Searching crystals of space group P-6m2 for a target elastic constant C13

Target: elastic constant C13 of 180.33 GPa ± 6.00 GPa among 9 crystals of space group P-6m2. Candidates are calculated one by one with MACE-MPA-0 in MACE. The table lists the volume per atom of each candidate, taken from earlier calculations.

```
candidate   volume per atom (Å³)
ScAl2Sb3                    24.2
La2MoN2O2                   16.3
In4Ni7Au                    15.0
GaSb2P3                     25.8
ZrW4C5                      10.8
Cu3Au3Sn2                   17.5
Zr3Mn3Sn2                   19.5
Pd2Ru2SiGe                  13.9
Na6SiSe                     26.6
```

For crystals of space group P-6m2, earlier results link volume per atom and elastic constant C13: where the volume per atom is larger, the elastic constant C13 is mostly lower. This sets the order of the search.

First candidate: ZrW4C5, elastic constant C13 251.34 GPa. To bring the value down, La2MoN2O2 is chosen for its larger volume per atom (16.3 Å³). Result: 61.85 GPa. Linear estimate: target near volume per atom 12.9 Å³. Pd2Ru2SiGe, at 13.9 Å³, is closest among those left and gives 182.59 GPa. The result is close enough to 180.33 GPa, and the search ends with this crystal.